One candidate at a time, TASK calculations in VASP give the effective hole mass of 12 crystals of three elements, with the aim of reaching 0.422 mₑ within 0.020 mₑ. The calculations start from structures that had been relaxed beforehand with PBEsol.

Values of the minimum direct gap for all candidates come from earlier calculations and are shown here.

| candidate | structure | minimum direct gap (eV) |
|---|---|---|
| CsNbS3 | Amm2 | 2.16 |
| LiAgS | half-Heusler | 1.77 |
| RbNbS3 | Amm2 | 1.56 |
| KTlO | C2/m | 3.19 |
| Hf2TeN2 | Immm | 1.65 |
| GaAuS2 | I-42d | 0.91 |
| Hf2SeN2 | Immm | 2.90 |
| AgGaS2 | I-42d | 2.30 |
| B3AsP2 | Pmm2 | 1.49 |
| Tl3BiSe3 | R3m | 1.55 |
| NaGaS2 | I-42d | 4.62 |
| GaCuS2 | I-42d | 1.93 |

Among crystals of three elements, a larger minimum direct gap has mostly gone with a larger effective hole mass in earlier results, and the search uses this as a guide.

The first candidate is NaGaS2, and its effective hole mass comes out as 0.825 mₑ. This is above the target, and KTlO is chosen next for its smaller minimum direct gap of 3.19 eV. It yields 1.818 mₑ. Contrary to the rule of thumb, KTlO lies further from the target, which shows that the minimum direct gap alone does not decide the result. The search goes on. With the value too high, a candidate with a smaller minimum direct gap follows. GaAuS2, whose minimum direct gap is 0.91 eV, gives 0.372 mₑ. This is below the target, and Tl3BiSe3 is chosen next for its larger minimum direct gap of 1.55 eV. It yields 0.431 mₑ. This matches the target of 0.422 mₑ, so the search stops with this crystal.